At which biaxial strain in the (0001) plane does the maximum zone-centre phonon frequency without LO shift of HfSe2 (CdI2 type) come to 216.7 cm⁻¹, within 0.7 cm⁻¹? Calculations with PBE+D3(BJ), performed in GPAW, are used to answer this. Calculations are available only at the following settings: -1.5, -0.75, 0, +0.75 and +1.5 %.

The search begins at 0 %, which gives 220.3 cm⁻¹. The result lies above the target. To establish the direction, a second run is carried out at +1.5 %, which yields 212.7 cm⁻¹.

Using a linear estimate from the last two runs, the target lies at about +0.71 %. The nearest available setting, +0.75 %, gives 216.5 cm⁻¹. The result is close enough to the target, and the search stops after three runs.

A summary of the runs, arranged in the order in which they were made, is given in the following table.

```
strain (%)	max. phonon at Γ, no LO shift (cm⁻¹)
0	220.3
1.5	212.7
0.75	216.5
```